Using PET-OMat-S in UPET 0.3.1, I searched 10 crystals of three elements for a density of 8.510 g/cm³, within 0.200 g/cm³, one calculation at a time.

Here is the mean atomic mass of each candidate, known in advance:

```
candidate,structure,mean atomic mass (u)
Ta3Nb3Sb2,R-3,133.14
Y2NiSi3,P-6m2,53.46
AlAsO4,P3_121,27.65
Si4Ge7Sn3,Cm,69.78
AlCuMo2,P4/mmm,70.61
Zr2TaC2,P6_3/mmc,77.48
Mg3SeS2,I-4m2,36.00
YOF,R-3m,41.30
TiIrSi2,Pmmm,74.06
Ni3RuSn4,R3,94.00
```

In earlier results for crystals of three elements, a higher mean atomic mass is mostly paired with a higher density. I used that pattern to decide which candidate to try.

First up is Ta3Nb3Sb2, with a density of 11.773 g/cm³. Since the value is too high, I chose Ni3RuSn4, with a mean atomic mass of 94.00 u, which is lower. The result is 9.354 g/cm³. The linear estimate from the last two results is a mean atomic mass of about 80.34 u. Zr2TaC2, with 77.48 u, is nearest among those left and gives 8.612 g/cm³. This is the crystal I was looking for, and the search ends after three runs.